**Search over shear strain between [110] and [001] for the minimum direct gap of AlP (zinc blende)**

Looking for the shear strain between [110] and [001] that gives AlP (zinc blende) a minimum direct gap of 3.12 eV (within 0.01 eV). Using PBEsol in VASP. We can compute at 0, +0.75, +1.5 and +2.25 % and at no other settings.

At 0 % the value is 3.15 eV. The value from the first run was too high. That run was already at an end of the available settings. So the search moves to the one side left. Next is +1.5 %, with 3.08 eV. A line through the last two points hits the target near +0.64 %. Closest option is +0.75 %. Got 3.12 eV. Close enough to 3.12 eV. Search done after three runs.